This search looks through 16 crystals that contain lutetium for a formation energy of -1.87 eV/atom, within 0.10 eV/atom. I ran SevenNet-0 calculations in SevenNet for one candidate after another. For each candidate, the volume per atom from earlier calculations is as follows.

```json
[
  {"candidate": "La2LuAl3O9", "structure": "Cmmm", "volume per atom (Å³)": 10.7},
  {"candidate": "LaLuYAlO6", "structure": "R3", "volume per atom (Å³)": 13.6},
  {"candidate": "Lu2BeP2S", "structure": "P-6m2", "volume per atom (Å³)": 23.4},
  {"candidate": "Lu3YO6", "structure": "R3", "volume per atom (Å³)": 14.6},
  {"candidate": "LaLu2YO6", "structure": "R32", "volume per atom (Å³)": 14.5},
  {"candidate": "Lu3ScS4", "structure": "Pm-3m", "volume per atom (Å³)": 19.1},
  {"candidate": "LuAlO3", "structure": "R-3", "volume per atom (Å³)": 11.0},
  {"candidate": "LuYSc2O6", "structure": "P4/mmm", "volume per atom (Å³)": 12.9},
  {"candidate": "LuPb2AsS6", "structure": "P4/mmm", "volume per atom (Å³)": 24.5},
  {"candidate": "Lu5Sc3Te", "structure": "P-62m", "volume per atom (Å³)": 27.0},
  {"candidate": "Lu2HfSiO7", "structure": "Cm", "volume per atom (Å³)": 14.2},
  {"candidate": "LuAgO2", "structure": "I4_1/amd", "volume per atom (Å³)": 13.8},
  {"candidate": "LuGaO3", "structure": "R-3", "volume per atom (Å³)": 11.8},
  {"candidate": "LuAuGe", "structure": "P6_3mc", "volume per atom (Å³)": 20.4},
  {"candidate": "La2LuAlO6", "structure": "P3m1", "volume per atom (Å³)": 14.1},
  {"candidate": "LuScO3", "structure": "I4/mcm", "volume per atom (Å³)": 13.2}
]
```

Among crystals that contain lutetium, earlier results indicate that a larger volume per atom usually comes with a higher formation energy. This tells me which candidate to try.

I started with LuGaO3 and obtained -2.73 eV/atom.

Since the value falls short of the target, I took Lu3YO6, whose volume per atom is larger at 14.6 Å³. The result was -3.59 eV/atom.

Contrary to the rule of thumb, Lu3YO6 lies further from the target. The volume per atom is evidently not all that counts, and I went on with further candidates. To bring the value up, I picked Lu2BeP2S, with a larger volume per atom (23.4 Å³), and got -1.05 eV/atom.

The two latest results, joined by a straight line, point to a volume per atom of roughly 20.6 Å³. I chose LuAuGe, whose volume per atom of 20.4 Å³ is closest, and got -0.79 eV/atom.

For LuAuGe the value moved the wrong way, so the volume per atom is only a rough guide. The search continued. To bring the value down, I picked Lu3ScS4, with a smaller volume per atom (19.1 Å³), and got -1.89 eV/atom.

This crystal is the one I was looking for.